Among 10 crystals of space group P3m1, I looked for one with a band gap of 1.680 eV within 0.100 eV, calculating the band gap with MVS in VASP for one candidate at a time. I took the crystal structures from earlier relaxations performed with r2SCAN.

The mean atomic mass of each candidate is already known and is listed in the table below.

```
candidate  mean atomic mass (u)
AlAgS2                    49.74
Mg2SeS                    39.91
Hg4Te2SeS                146.07
Al2BAsP2                  33.61
Zn4Te2SeS                 78.47
Ga3BiP2                   80.02
Cd3Se2S                   87.87
Zn3Se2S                   64.36
Ta2VWN4                   81.59
Al2InAsP2                 50.94
```

I chose candidates using a trend seen in earlier results for crystals of space group P3m1: those with a higher mean atomic mass mostly have a smaller band gap.

The first candidate was AlAgS2, for which I obtained a band gap of 2.739 eV.

The result lies above the target, which calls for a higher mean atomic mass. I took Zn4Te2SeS, at 78.47 u, and its calculation gave 1.690 eV.

This agrees with 1.680 eV within the tolerance, so no further candidates needed to be examined.